# Search over the biaxial strain in the (001) plane for a target mean nearest-neighbour distance of Co4NiSi10 (Immm)

We searched for the biaxial strain in the (001) plane that brought the mean nearest-neighbour distance of Co4NiSi10 (Immm) to 2.293 Å, within 0.001 Å, using r2SCAN calculations performed with VASP 6.6.1. The grid of settings comprised -1.6, -0.8, 0, +0.8 and +1.6 % only.

The initial setting was 0 %, giving 2.290 Å. The value obtained so far was too low. Since stretching a crystal usually moves its atoms apart, the next run used +1.6 %, which gave 2.297 Å. A linear estimate from the last two runs placed the target near +0.69 %, so the next run was made at +0.8 %, the closest available setting. It gave 2.293 Å. The target was met at +0.8 %, where the calculation gave 2.293 Å.